Calculations with LDA in the unnamed plane-wave code are used to answer one question: at which pressure does BAs (zinc blende) reach a shortest interatomic distance of 2.045 Å, within 0.002 Å? The available settings are limited to -2, 0, 0.9, 2.1, 4.5, 9, 15, 22.5 and 30 GPa. Other settings cannot be computed.

The search begins at 4.5 GPa, and this run gives 2.029 Å.

Here the result is too low. Since pressure usually brings the atoms closer together, we can tell where to look rather than guess. The next run uses 0.9 GPa, and it yields 2.045 Å.

This is within the tolerance of the target, so the search ends after two runs.